**Screening crystals that contain nitrogen for a chosen minimum direct gap**

In this example we search 9 crystals that contain nitrogen for a minimum direct gap of 5.218 eV, allowing 0.100 eV, and we calculate the minimum direct gap of one candidate at a time with rSCAN in VASP.

From earlier calculations we already know the mean nearest-neighbour distance of each candidate, as listed in the following table.

| candidate | structure | mean nearest-neighbour distance (Å) |
|---|---|---|
| Si3N4 | P6_3/m | 1.729 |
| Ti2N2O | Cmc2_1 | 1.850 |
| Ge3N4 | P6_3/m | 1.833 |
| AlBN2 | P3m1 | 1.639 |
| Sn3N4 | P6_3/m | 2.030 |
| Si3N4 | I-43d | 1.741 |
| ScAlN2 | R-3m | 2.112 |
| Sc2InN3 | P-3m1 | 2.262 |
| SiN2 | Pa-3 | 1.610 |

For crystals that contain nitrogen, earlier results suggest that the mean nearest-neighbour distance and the minimum direct gap tend to move in opposite directions: a larger mean nearest-neighbour distance mostly comes with a smaller minimum direct gap. This helps us choose among the candidates.

For the first candidate, Sn3N4, the minimum direct gap comes to 0.550 eV. To raise the result, a candidate with a smaller mean nearest-neighbour distance is selected: SiN2 (1.610 Å), giving 6.354 eV. By a linear estimate from the last two results, the target should lie at a mean nearest-neighbour distance of about 1.692 Å. The candidate left that comes nearest is Si3N4 (P6_3/m), with 1.729 Å, and its result is 5.206 eV. The result lies close enough to the target of 5.218 eV, and this crystal is therefore the one sought.